This memo tracks a search over 8 crystals with the fluorite structure. Target Young's modulus: 93 GPa, within 3 GPa. Runs use PBE in Quantum ESPRESSO 7.5, one crystal at a time.

Earlier runs already give the mean nearest-neighbour distance for all candidates. See the table.

| candidate | mean nearest-neighbour distance (Å) |
|---|---|
| SrI2 | 3.491 |
| CoSi2 | 2.320 |
| PbCl2 | 3.057 |
| IrSn2 | 2.787 |
| SrBr2 | 3.225 |
| BaCl2 | 3.201 |
| SrCl2 | 3.048 |
| BaBr2 | 3.367 |

Earlier results for crystals with the fluorite structure show that a larger mean nearest-neighbour distance mostly goes with a lower Young's modulus. This guides the choice.

We start with CoSi2. Result: 177 GPa. The result is above target. We move to a larger mean nearest-neighbour distance and pick IrSn2 (2.787 Å). Result: 91 GPa. That matches the target of 93 GPa. This is the crystal sought.